Calculations with PBEsol in VASP were used to find the pressure giving NaCu3O2 (R-3m) a mean nearest-neighbour distance of 1.859 Å, within 0.003 Å. Runs were possible only at the following settings: 0, 2.5, 5 and 10 GPa.

A first run at 0 GPa gave 1.882 Å. The next setting, 2.5 GPa, was chosen on the side indicated by the fact that pressure usually brings the atoms closer together, as the value so far was too high. It gave 1.865 Å. The last step had gone the right way but not far enough, so the next run was made further on, at 5 GPa. It gave 1.850 Å. Between the neighbouring settings 2.5 GPa and 5 GPa the result passed through 1.859 Å, but no available setting came within the tolerance. The closest result, 1.865 Å, came from 2.5 GPa. A linear estimate put the crossing at about 3.5 GPa.

The runs were made in the following order.

```
pressure (GPa)	mean nearest-neighbour distance (Å)
0	1.882
2.5	1.865
5	1.850
```